The search described here concerns the strain along [001] under uniaxial stress at which the volume per atom of SiO2 (Fd-3m) attains 17.432 Å³, allowing a deviation of 0.009 Å³. It relies on calculations with Vashishta, run in LAMMPS. Only the settings 0, +1.2, +2.4 and +3.6 % are accessible to calculation.

The starting point is 0 %, which gives 17.251 Å³. The result so far is too low. The relation that stretching a crystal usually gives it more volume determines the side on which the search continues, and the calculation at +1.2 % yields 17.321 Å³. A linear estimate based on the last two results places the target near +3.1 %. The run is therefore made at +3.6 %, the closest available setting, and yields 17.437 Å³. This agrees with the target within the tolerance, so no further calculation is required.